## A hunt through crystals that contain gold for a target phonon-limited resistivity at 300 K

We are looking for a crystal with a phonon-limited resistivity at 300 K of 8.7 μΩ cm, within 0.7 μΩ cm, among 13 crystals that contain gold. The phonon-limited resistivity at 300 K of each candidate is calculated with PBEsol in the unnamed code, one by one.

From previous calculations, the candidates have these values of Drude plasma energy:

| candidate | structure | Drude plasma energy (eV) |
|---|---|---|
| GaAg2Au | P-6m2 | 7.1 |
| InAgAu | half-Heusler | 8.1 |
| Au2Sn | I4/mcm | 6.5 |
| BaIn2AuGe | I4mm | 4.3 |
| AuPd3 | I4/mmm | 5.3 |
| Cu3Au | Cu3Au type | 7.2 |
| In3Au2 | P-3m1 | 7.4 |
| InAgAu2 | P3m1 | 6.6 |
| Ag3Au | Pmm2 | 8.2 |
| In2Ni2Au | P3m1 | 5.6 |
| InAu3 | I4/mmm | 7.6 |
| AgAu | P4/mmm | 8.4 |
| CdAg2Au | P-3m1 | 7.8 |

Previous results give us a rule of thumb for crystals that contain gold. When their Drude plasma energy is higher, their phonon-limited resistivity at 300 K is mostly lower, and this guides the choice.

First up is Ag3Au, and its phonon-limited resistivity at 300 K is 2.7 μΩ cm.

The result is below the target, so we turn to a crystal with a lower Drude plasma energy, namely GaAg2Au (7.1 eV), which gives 6.4 μΩ cm.

A linear estimate from the last two results points to a Drude plasma energy near 6.4 eV. Of those still untested, Au2Sn is closest at 6.5 eV, and it comes out at 19.0 μΩ cm.

The value lies above the target. A crystal with a higher Drude plasma energy should help, so InAgAu2 (6.6 eV) is next, giving 9.2 μΩ cm.

This crystal fits the target of 8.7 μΩ cm, and the search ends here.